The target is a transverse strain of -0.32 % for ZnCd2N2 (I4/mmm), to within 0.06 %. The setting varied is strain along [110] under uniaxial stress, and each run uses PBEsol in VASP. Runs exist for -1.5, -0.75, +0.75 and +1.5 % only.

The search begins at -0.75 %, with a result of 0.30 %. At this point the value is too high. From physics, a crystal that is stretched in one direction usually shrinks across it, so +1.5 % comes next, with a result of -0.55 %. The last two runs, joined by a straight line, point to roughly +0.89 %. +0.75 % is the closest setting available and yields -0.28 %. The search is complete after three runs, since the result lies within the tolerance.